Among 8 crystals of the Cu3Au type, we look for one with a density of 3.30 g/cm³ within 0.30 g/cm³. The density is calculated for one candidate at a time with PBE in the unnamed code.

Below, each candidate is listed with its known mean atomic mass.

```
candidate	mean atomic mass (u)
TaC3	54
TaSi3	66
BiTe3	148
GaP3	41
Ca3Lu	74
VBe3	19
AuOs3	192
TaGe3	100
```

The choice of candidates is guided by earlier results for crystals of the Cu3Au type. In these, the density is mostly higher when the mean atomic mass is higher. The search starts with BiTe3, which gives 8.37 g/cm³. Since the value is too high, TaGe3 is taken next for its lower mean atomic mass of 100 u. The result is 9.44 g/cm³. Against expectation, the result for TaGe3 is further from the target. The mean atomic mass gives only a rough guide. Since the value is too high, GaP3 is taken next for its lower mean atomic mass of 41 u. The result is 4.24 g/cm³. A linear estimate gives a mean atomic mass of about 30 u. Among the remaining candidates, VBe3 comes closest at 19 u. It gives 3.40 g/cm³. This crystal is the one that was sought. Its value matches the target of 3.30 g/cm³ within the tolerance.